This search looks for the biaxial strain in the (001) plane at which the mean nearest-neighbour distance of TaVSi4 (P2) comes to 2.503 Å, to within 0.003 Å. PET-MAD-S 1.6 calculations, run in UPET. Runs are possible only at 0, +1, +2 and +3 %.

The starting run, at +2 %, yields 2.545 Å. Current result: too high. Because stretching a crystal usually moves its atoms apart, +1 % is the setting to try next. The run gives 2.524 Å. Straight-line estimate: 0.0 %. Next run at 0 %, the nearest available, returns 2.502 Å. The target is met within tolerance after three runs. No further runs.

For reference, the full sequence of runs is collected in the following table.

```json
[
  {"strain (%)": 2, "mean nearest-neighbour distance (Å)": 2.545},
  {"strain (%)": 1, "mean nearest-neighbour distance (Å)": 2.524},
  {"strain (%)": 0, "mean nearest-neighbour distance (Å)": 2.502}
]
```